For TiAlSb2O6 (Pmm2), the question was at which pressure its maximum atomic spin moment would equal 0.504 μB, to within 0.004 μB. Runs with PBEsol in VASP were made to answer it. The calculations were restricted to the settings 0, 2.5, 5 and 7.5 GPa, and no other values were accessible.

At 5 GPa, the first run gave 0.483 μB. The value lay below the target, but one run did not indicate the direction of change. A second run at 0 GPa gave 0.517 μB.

Drawing a straight line through the last two results placed the target near 1.9 GPa. The closest setting available was 2.5 GPa, and it gave 0.505 μB. This was within the tolerance, and the search ended there.